Finding a suitable surface energy among films that contain ruthenium

Among 10 films that contain ruthenium, the aim was to find one with a surface energy of 2.98 J/m², within 0.04 J/m². Each candidate was calculated separately with LDA in GPAW.

For each candidate, the mean nearest-neighbour distance was known from earlier calculations. The values were as follows.

```
candidate,crystal structure,film,mean nearest-neighbour distance (Å)
RuGe(001),P2_13,12.0 Å,2.431
TiRu(110),CsCl type,12.8 Å,2.569
Al2Ru(110),antifluorite,6.1 Å,2.451
NbAlRu2(110),P4/mmm,6.5 Å,2.567
AlRu(001),P2_13,9.5 Å,2.462
Ga3Ru(100),P4_2/mnm,9.6 Å,2.436
Al2CoRu(001),P2_1,4.7 Å,2.372
RhRu2(001),C2/c,6.4 Å,2.556
Ga2CoRu(110),P4/mmm,8.2 Å,2.449
ScRuGe(10-10),P-62m,17.8 Å,2.545
```

Since earlier results for films that contain ruthenium mostly paired a larger mean nearest-neighbour distance with a higher surface energy, this was used to decide which candidate to try.

The first calculation was for NbAlRu2(110), and the result was 2.65 J/m². Since the result was below the target, I moved to a larger mean nearest-neighbour distance and took TiRu(110) (2.569 Å). This gave 2.96 J/m². This identified the crystal that had been sought, so no more candidates were checked.